Finding the biaxial strain in the (100) plane at which BaTiO3 (Amm2) reaches a target mean nearest-neighbour distance

For BaTiO3 (Amm2), we look for the biaxial strain in the (100) plane that gives a mean nearest-neighbour distance of 2.0806 Å within 0.0010 Å. Each run is a calculation with PBE in Quantum ESPRESSO. Calculations can be carried out only at the following settings: -2.4, -1.2, 0, +1.2 and +2.4 %.

Starting at 0 %, the value comes out as 2.0655 Å. The result falls short of the target. With only one run, the direction is not yet known, so +2.4 % is tried next, giving 2.0511 Å. According to a straight line through the last two points, the target lies at roughly -2.5 %. At -2.4 %, the nearest available setting, the value is 2.0810 Å. This meets the target: at -2.4 %, the value is 2.0810 Å.